Among 12 crystals of four elements, one is sought whose density equals 8.023 g/cm³ to within 0.200 g/cm³. Candidates are calculated one by one with SevenNet-l3i5 in SevenNet. The mean atomic mass of each candidate is already known and is listed below.

| candidate | mean atomic mass (u) |
|---|---|
| HgSiSnO (R3m) | 90.8 |
| Mn3GaFe3As (P-4m2) | 59.6 |
| TiTa2V5C4 (P3m1) | 59.4 |
| Ca3ZrTi2O9 (P-3m1) | 30.1 |
| Sr3ZrHf2O9 (P4/mmm) | 57.0 |
| Al4NiPt2Ir (Pmm2) | 93.6 |
| MnFeCo2P2 (Pmn2_1) | 48.4 |
| Y2Sc2GaN5 (R3m) | 40.7 |
| Mg2Hg2OF6 (Pmmn) | 52.7 |
| Sr2ZrHfO6 (Amm2) | 54.1 |
| Ta9FeCoS6 (P-6) | 113.9 |
| BaHfAl2O6 (R32) | 46.6 |

Previous results for crystals of four elements relate the two properties. Those with a higher mean atomic mass mostly have a higher density, and this directs the choice.

Starting with BaHfAl2O6, the result is 6.988 g/cm³. This is too low, so a crystal with a higher mean atomic mass is next: TiTa2V5C4, with 59.4 u. It gives 8.162 g/cm³. The search is complete. This crystal is the one that was looked for.